# Locating the pressure at which AlB2N3 (Cm) attains a prescribed band gap

The question here is at which pressure the band gap of AlB2N3 (Cm) reaches 2.999 eV, within 0.010 eV, and calculations with PBE+D2 in ABINIT are used to answer it. All structures had first been relaxed with rev-vdW-DF2, and the present calculations were carried out on these relaxed structures. Only the settings 0, 3, 6 and 12 GPa are open to calculation, which means that the value in question has to be located within this fixed set.

The search opens with a run at 0 GPa, which gives 3.109 eV. The search began at an end of the available settings, where the result proved too high. With every remaining option on the opposite side, the natural next step was 3 GPa, and it produced 3.053 eV.

On a linear estimate based on the last two runs the target lies at roughly 5.9 GPa. Of the settings available, 6 GPa comes closest, and there the result is 3.000 eV. This meets the target 2.999 eV within the tolerance, which concludes the search after three runs.